At what strain along [11-20] under uniaxial stress does the minimum direct gap of ScInO3 (R32) reach 3.06 eV, within 0.01 eV? Calculations with WC in SIESTA 5.4.2 answer this. The structures were relaxed beforehand with PBEsol. Calculations can be done for -0.8, 0, +0.8 and +1.6 % and for no other setting.

At −0.8 %, the result is 3.09 eV. The result is too high, and the first run sat at the edge of the range. So only one direction is left. Running 0 % gives 3.06 eV. Close enough to the target of 3.06 eV. The search ends after two runs.